Which of 11 crystals of space group Cm has a formation energy of -0.55 eV/atom, within 0.08 eV/atom? We calculate the formation energy for one candidate at a time, using PBEsol in Quantum ESPRESSO. Each candidate comes with a known mean atomic mass, as listed here.

```
candidate	mean atomic mass (u)
MgVAsO6	27
AgSnSb3	118
InB2SbN2	48
Al3Ga2As2N3	41
In4B2As3P3	67
MgZnCd4Te6	109
Y2SiGeO7	36
AlGa5Sb4As2	84
Rb2BrClO6	38
BaSrCd4Si4	79
BaSr3Cu4O8	49
```

Among crystals of space group Cm, a higher mean atomic mass has mostly gone with a higher formation energy in earlier results. This helps us decide which candidate to try.

1. We start the search with Rb2BrClO6 and obtain -0.78 eV/atom.
2. We are below the target, so the next crystal should have a higher mean atomic mass. InB2SbN2 fits, with 48 u, and gives 0.11 eV/atom.
3. The last two results define a straight line. It reaches the target at a mean atomic mass of roughly 41 u, so we take Al3Ga2As2N3, with 41 u. The result is -0.56 eV/atom.

That is close enough to -0.55 eV/atom, and the search ends with this crystal.